This section describes how I searched 11 crystals of two elements for a mean nearest-neighbour distance of 2.8204 Å (within 0.0300 Å), computing the mean nearest-neighbour distance for each candidate in turn with WC in SIESTA 5.4.2. For all candidates, the mean atomic mass is known beforehand. The values are listed below.

| candidate | structure | mean atomic mass (u) |
|---|---|---|
| NaGe2 | CdI2 type | 56 |
| MgSe | zinc blende | 52 |
| Ga2Au | antifluorite | 112 |
| CaCl2 | rutile | 37 |
| NiGe | Pnma | 66 |
| MgS3 | P-42_1m | 30 |
| NbO2 | I4_1/amd | 42 |
| Ti3Al | P6_3/mmc | 43 |
| PbSe | rock salt | 143 |
| Pd2Pt | Cmmm | 136 |
| GeO2 | P6_3/mmc | 35 |

In earlier results for crystals of two elements, the ones whose mean atomic mass is higher mostly have a mean nearest-neighbour distance that is larger. This trend, which I apply only within crystals of two elements, guided the choice. The first candidate is CaCl2, whose mean nearest-neighbour distance comes out as 2.7281 Å. Because this is too low, I picked Ti3Al next, with a higher mean atomic mass (43 u). The calculation yields 2.8045 Å. With this result, the crystal meets the target value 2.8204 Å, and no further candidates were needed.